# Strain along [010] under uniaxial stress as a handle on the uniaxial stress of TiSiO4 (P2)

At which strain along [010] under uniaxial stress does the uniaxial stress of TiSiO4 (P2) come to −0.30 GPa, within 0.06 GPa? Calculations with rigid-ion Morse in LAMMPS answer this. You may choose from -1.6, -0.8, +0.8 and +1.6 %, and no other settings are possible.

The first run, at +1.6 %, gives 0.63 GPa. So far the result is too high, and it is known that more stretching needs more tensile stress. The search therefore continues with +0.8 % and obtains 0.30 GPa. Taking a straight line through the last two points, the target falls at about −0.65 %. Running at the nearest setting, −0.8 %, gives −0.31 GPa. The target of −0.30 GPa is now met within the tolerance, and the search is complete.